Task: find which of 13 crystals of four elements had a formation energy of -0.42 eV/atom, within 0.10 eV/atom. The formation energy was calculated with PBEsol in VASP, one candidate at a time.

The volume per atom of each candidate was already known from earlier calculations:

| candidate | structure | volume per atom (Å³) |
|---|---|---|
| LuCdCuAs2 | P3m1 | 21.1 |
| ZnAl4Ag2Pd | Amm2 | 15.6 |
| NaNdTa2O6 | Fm-3m | 12.6 |
| La2MnNiO6 | R-3 | 11.3 |
| ZrHf3Ti2N6 | Pm | 10.8 |
| SnPb2TeSe2 | Imm2 | 29.4 |
| Ba2ZnMoO6 | Fm-3m | 13.2 |
| V2SiS2N2 | P-6m2 | 11.3 |
| AlIn6As2P5 | R3m | 25.4 |
| ScGa3In2N6 | P3m1 | 13.2 |
| W2MoSi5Ge | C2 | 13.5 |
| Ni3Sn2BiSb | Pm | 18.4 |
| SnPbNCl | R3m | 20.9 |

The next candidate was chosen using earlier results for crystals of four elements, in which a larger volume per atom mostly came with a higher formation energy. First candidate: ZrHf3Ti2N6. Its formation energy came out as -1.95 eV/atom. The last result was below the target. Next was Ni3Sn2BiSb, chosen for its larger volume per atom of 18.4 Å³, and it gave -0.20 eV/atom. The last two results, joined by a straight line, placed the target near a volume per atom of 17.4 Å³. The nearest candidate left, ZnAl4Ag2Pd at 15.6 Å³, was run next and gave -0.22 eV/atom. Above target, so the search went to W2MoSi5Ge, whose volume per atom of 13.5 Å³ is smaller. Result: -0.36 eV/atom. The value fell within the tolerance, so the search ended with this crystal.